The aim is to find, among 11 crystals of three elements, one with a density of 6.9 g/cm³, within 0.2 g/cm³. Candidates are calculated one after the other with WC in SIESTA.

The mean atomic mass of every candidate is already known and is listed below.

```
candidate                  mean atomic mass (u)
Zn3PbTe4 (P-43m)                         114.22
ZrTiGe2 (Pmma)                            71.09
SnC2O6 (C2)                               26.53
Li4SeS (P4/mmm)                           23.13
ZrMoP2 (Imm2)                             62.28
Mn3Zn4Pt (Cmmm)                           77.68
BaSnO3 (cubic perovskite)                 60.81
Ti2SnC (P6_3/mmc)                         56.61
MgNiCu (P3m1)                             48.85
Pd4SiGe3 (I4mm)                           83.96
SnPb5Te6 (C2/m)                          160.03
```

Among crystals of three elements, a higher mean atomic mass has mostly gone with a higher density in earlier results. The search uses this as a guide. Run 1: ZrMoP2, with a density of 6.4 g/cm³. Below target, so the next candidate is ZrTiGe2, with a higher mean atomic mass of 71.09 u. It gives 6.8 g/cm³. The crystal meets the criterion, so no further candidate is needed. Total: two runs.